We want the strain along [100] under uniaxial stress at which Co2NiSi6 (I4/mmm) has a volume per atom of 12.842 Å³. A deviation of up to 0.010 Å³ is acceptable. The calculations use PBE in the unnamed code. The calculations are limited to the settings -2, -1, 0, +1 and +2 %.

Step 1: run at -1 %. The value is 12.888 Å³. The value so far is too high. We know that stretching a crystal usually gives it more volume. This tells us which side to search. The next setting is -2 %, and it gives 12.846 Å³. The tolerance is met. The search took two runs.